The task is to find the thickness of a film with (111) faces at which the work function of Fe3Pt (Cu3Au type) reaches 5.038 eV, within 0.006 eV. We answer this with PBEsol calculations in VASP. You can pick from 4.2, 6.4, 8.5 and 10.6 Å, and no other settings are possible for the runs.

The first run, at 8.5 Å, gives 5.027 eV. Since the value is too low and one run gives no direction, we try 6.4 Å next, which gives 5.024 eV. Wrong direction. The next setting, 10.6 Å, lies on the other side and gives 5.041 eV. The result lies within the tolerance, which completes the search.

For reference, here are all of the runs in the order they were carried out.

\begin{tabular}{lr}
\hline
thickness (Å) & work function (eV) \\
\hline
8.5 & 5.027 \\
6.4 & 5.024 \\
10.6 & 5.041 \\
\hline
\end{tabular}